Runs with LDA in Quantum ESPRESSO were carried out on ZrHfO4 (Pmmn) to find the biaxial strain in the (001) plane that gives a band gap of 4.22 eV, within 0.01 eV. For this question, results can be obtained at -1.6, -0.8, 0, +0.8 and +1.6 % only.

A first run was made at 0 %, giving 4.16 eV. The result is too low. Since one run does not show which way to go, a second run was made at +1.6 %, giving 3.84 eV.

The next run was made on the other side, at −1.6 %, because the last step had gone the wrong way. It gave 4.22 eV. This agrees with the target of 4.22 eV within the tolerance. The search is therefore completed, after three runs.

All runs described above are listed below in the order in which they were carried out.

```
strain (%)  band gap (eV)
0                    4.16
1.6                  3.84
−1.6                 4.22
```